The question is which strain along [001] under uniaxial stress brings the volume per atom of Al6CuRu5 (Cmmm) to 12.98 Å³, within 0.01 Å³. Calculations with PBEsol in VASP answer it. Runs are possible only at -3.6, -2.4, -1.2 and 0 %.

The first run, at 0 %, gives 13.18 Å³. So far the result is too high. Since stretching a crystal usually gives it more volume, the next setting is -1.2 %. It gave 13.11 Å³. A straight line through the last two runs reaches the target near -3.4 %. The nearest available setting is -3.6 %. It gives 12.98 Å³. This matches the target within the tolerance. The search ends here.